### Adjusting the share of Cs replaced by Rb to bring CsO (Immm) to a target lattice parameter a

At what share of Cs replaced by Rb does the lattice parameter a of CsO (Immm) reach 4.2665 Å, within 0.0060 Å? To be settled by PBEsol calculations in VASP 6.6.1. Only 0, 16.7, 50, 83.3 and 100 % can be run, and nothing else is available.

Began at 83.3 % and got 4.1884 Å. Too low so far, and one run does not show which way to move. Second run at 100 %: 4.1658 Å. The last two runs, joined by a straight line, meet the target at roughly 26 %. Using 16.7 %, the nearest available, gives 4.2692 Å. This is close enough to 4.2665 Å, so the search ends here, after three runs.